### Finding the biaxial strain in the (001) plane that gives ZnGeP2 (I-42d) a desired volume per atom

Suppose we need the volume per atom of ZnGeP2 (I-42d) to be 20.351 Å³, within 0.040 Å³. Calculations with PBE in GPAW tell us which biaxial strain in the (001) plane achieves this. Calculations are available only at the following settings: -3, -2, -1 and 0 %.

Starting at 0 %, the result is 20.555 Å³. With the result too high, we can rely on a simple physical fact: stretching a crystal usually gives it more volume. The setting that this suggests next is -1 %, and it gives 20.329 Å³. The result lies within the tolerance of the target value, so no further runs are needed.